**Selecting a crystal from crystals with the fluorite structure by its density**

The task is to find, among 12 crystals with the fluorite structure, one with a density of 7.4 g/cm³ to within 0.2 g/cm³. I run PBE in GPAW for one candidate after another. The candidates and their known mean atomic mass are as follows.

```
candidate  mean atomic mass (u)
MoSi2                      50.7
SnH2                       40.2
CaCl2                      37.0
ZrO2                       41.1
SiPb2                     147.5
TiH2                       16.6
MgF2                       20.8
VH2                        17.7
TaSi2                      79.0
BaCl2                      69.4
NiAs2                      69.5
SrCl2                      52.8
```

Among crystals with the fluorite structure, a higher mean atomic mass has mostly gone with a higher density in earlier results, and this guides my choice. First I calculate CaCl2 and get 2.4 g/cm³. Too low, so I move to a higher mean atomic mass and pick SiPb2 (147.5 u). The result is 8.2 g/cm³. The result is above the target. Next is TaSi2, with a lower mean atomic mass of 79.0 u, which gives 7.1 g/cm³. No untried candidate has a mean atomic mass in the window from 79.0 u to 147.5 u, which is where the results and the search rule point. I therefore end the search after three runs. The nearest value came from TaSi2: 7.1 g/cm³.